The aim was a minimum direct gap of 6.57 eV for Al2O3 (R-3c), within 0.03 eV, by varying the biaxial strain in the (0001) plane. Calculations used PBEsol in VASP 6.6.1. Only -3, -2, -1 and 0 % are available as settings for the runs.

Starting at 0 %, we obtain 6.03 eV.

An extreme setting was tried first. It gave a value that was too low, which left settings on one side only. The second run, with -2 %, gave 6.40 eV.

From a straight line through the last two results, the target lies at about -2.9 %. At -3 %, the closest setting, the value is 6.55 eV.

The search stops here, since the result matches 6.57 eV within the tolerance.